Search over biaxial strain in the (001) plane for TaNb3VN5 (Cm). Goal: mean nearest-neighbour distance 2.0987 Å ± 0.0030 Å. Each run uses PBEsol in VASP. The available settings are limited to -3.6, -2.4, -1.2 and 0 %.

Starting at −1.2 %, the calculation gives 2.1407 Å. The value is too high. Since stretching a crystal usually moves its atoms apart, the next setting is −2.4 %, which gives 2.1229 Å. A straight line through the last two runs reaches the target at about −4.0 %. The nearest available setting, −3.6 %, gives 2.0989 Å. This is within tolerance. The search ends.

Runs, in order of execution:

```
strain (%)  mean nearest-neighbour distance (Å)
−1.2                                     2.1407
−2.4                                     2.1229
−3.6                                     2.0989
```